We want the density of AlS (P6_3/mmc) to be 2.48 g/cm³, within 0.01 g/cm³. The question is which pressure gives this. Calculations with rVV10 in VASP answer it. Only the following settings can be computed: 0, 1.5, 3 and 6 GPa.

Start with 0 GPa. The calculation returns 2.21 g/cm³. The value so far is too low. We know that pressure raises the density. So the next setting is 1.5 GPa, on the side this points to. It gives 2.30 g/cm³.

We moved in the right direction but fell short. We go on to 3 GPa. The result is 2.37 g/cm³. A straight line through the last two runs reaches the target at about 5.4 GPa. The nearest setting available is 6 GPa. It gives 2.48 g/cm³. With 2.48 g/cm³, the run at 6 GPa meets the target. The search is over after four runs.